Calculations with PBEsol in VASP 6.6.1 were run on one candidate at a time to find which of 10 crystals that contain tantalum had an electronic permittivity of 4.7, within 0.1.

Values of minimum direct gap for each candidate, taken from earlier calculations, were as follows.

| candidate | structure | minimum direct gap (eV) |
|---|---|---|
| RbLiTa2O6 | P4/mmm | 2.145 |
| NaTaN2 | R-3m | 1.853 |
| SrLi2Ta2O7 | I4/mmm | 2.530 |
| TaSbO5 | Pm | 1.982 |
| Ta2ZnO6 | P4_2/mnm | 2.804 |
| Li2TaBiO6 | R3 | 1.790 |
| Cs2TaNbO6 | Pmm2 | 2.686 |
| LaMg2TaO6 | R-3 | 4.314 |
| NaTa3O8 | Pmmn | 3.130 |
| LiTa2AgO6 | R32 | 1.934 |

In earlier results for crystals that contain tantalum, a lower electronic permittivity was mostly found where the minimum direct gap was larger. This trend guided the search.

1. The first candidate was Li2TaBiO6, with an electronic permittivity of 6.2.
2. The result was above the target, so the next candidate had a larger minimum direct gap. This was SrLi2Ta2O7 (2.530 eV), which gave 4.7.

This crystal met the tolerance, and the search ended with it. In total, two runs were made.